Question: which of 8 crystals of two elements has a density of 6.69 g/cm³, within 0.20 g/cm³? We calculate the density one candidate at a time, using PBE in VASP 6.6.1.

For all candidates, the mean atomic mass is known in advance:

| candidate | mean atomic mass (u) |
|---|---|
| Na2Sb3 (P-3m1) | 82 |
| Li5C (P-6m2) | 8 |
| CsAg2 (F-43m) | 116 |
| Sc2Si (cubic Laves) | 39 |
| SbP (rock salt) | 76 |
| AsSe3 (Cu3Au type) | 78 |
| Rb2Na (cubic Laves) | 65 |
| BeI (rock salt) | 68 |

Among crystals of two elements, a higher mean atomic mass mostly goes with a higher density. This comes from earlier results. It helps us pick the next candidate.

1. The first candidate is Li5C. Its density comes out as 0.83 g/cm³.
2. Below target. The next choice is AsSe3, with a higher mean atomic mass of 78 u. Its result is 6.37 g/cm³.
3. Drawing a straight line through the last two results gives a mean atomic mass of about 82 u. We pick Na2Sb3, whose mean atomic mass of 82 u is closest. It gives 4.82 g/cm³.
4. Against expectation, Na2Sb3 lands further from the target. Other factors besides the mean atomic mass play a role. Since the value is too low, we look for a higher mean atomic mass. CsAg2 has 116 u. It gives 6.57 g/cm³.

This crystal meets the target of 6.69 g/cm³ within the tolerance. We stop here, after four runs.